# Adjusting the pressure to obtain a target maximum zone-centre phonon frequency without LO shift for B2TeS2 (I4_1md)

The question addressed here was at which pressure the maximum zone-centre phonon frequency without LO shift of B2TeS2 (I4_1md) would equal 775.48 cm⁻¹ to within 1.00 cm⁻¹. It was answered with PBE calculations in VASP. The grid of settings comprised 0, 1.5, 3 and 4.5 GPa only.

Starting at 1.5 GPa, we obtained 766.61 cm⁻¹. As the first result lay below the target and its dependence on the setting was not yet known, the next run was made at 4.5 GPa. This gave 784.94 cm⁻¹. A linear estimate from the last two runs placed the target near 3.0 GPa, so the next run was made at 3 GPa, the closest available setting. It gave 775.99 cm⁻¹. This was within the tolerance, and the search ended.